The task is to find the biaxial strain in the (001) plane that gives Hf5TiC2N4 (C2/m) a density of 11.970 g/cm³. The result may differ from the target by 0.010 g/cm³. Each run uses PET-MAD-S 1.6 in UPET 0.3.1. The only settings that can be computed are 0, +0.5, +1 and +1.5 %.

At 0 %, the first run gives 12.161 g/cm³.

The current value is too high. From physics, stretching a crystal usually lowers its density. The search therefore moves to +0.5 %. This run gives 12.066 g/cm³.

The last two runs define a straight line. That line meets the target at about +1.01 %. The next run is at the nearest available setting, +1 %, and gives 11.972 g/cm³.

The result falls inside the tolerance. The search is complete.